To find which of 9 films with (110) faces has a minimum direct gap of 1.195 eV within 0.200 eV, candidates are calculated singly with r2SCAN+rVV10 in the unnamed code. Below is the mean nearest-neighbour distance of each candidate, taken from earlier calculations.

<table>
<tr><th>candidate</th><th>crystal structure</th><th>film</th><th>mean nearest-neighbour distance (Å)</th></tr>
<tr><td>CaF2(110)</td><td>fluorite</td><td>3.8 Å</td><td>2.217</td></tr>
<tr><td>YScInN3(110)</td><td>I4mm</td><td>9.4 Å</td><td>2.245</td></tr>
<tr><td>YPtSb(110)</td><td>half-Heusler</td><td>4.6 Å</td><td>2.678</td></tr>
<tr><td>PbTe(110)</td><td>rock salt</td><td>9.0 Å</td><td>3.052</td></tr>
<tr><td>MgO(110)</td><td>rock salt</td><td>11.9 Å</td><td>2.044</td></tr>
<tr><td>Y2Si2O7(110)</td><td>C2/m</td><td>16.1 Å</td><td>1.733</td></tr>
<tr><td>YPO4(110)</td><td>I4_1/amd</td><td>12.2 Å</td><td>1.665</td></tr>
<tr><td>LuVO4(110)</td><td>I4_1/amd</td><td>5.0 Å</td><td>1.786</td></tr>
<tr><td>PbS(110)</td><td>rock salt</td><td>10.4 Å</td><td>2.850</td></tr>
</table>

Earlier data on films with (110) faces show that the minimum direct gap is mostly smaller where the mean nearest-neighbour distance is larger. This holds for films with (110) faces and directs the search.

For Y2Si2O7(110), the first candidate, the minimum direct gap comes out as 4.804 eV. This is too high, so a crystal with a larger mean nearest-neighbour distance is next: YPtSb(110), at 2.678 Å. It gives 0.184 eV. The target lies above this value, so YScInN3(110), at a smaller mean nearest-neighbour distance of 2.245 Å, is calculated next: 1.222 eV. This crystal satisfies the target, and no further candidates are needed.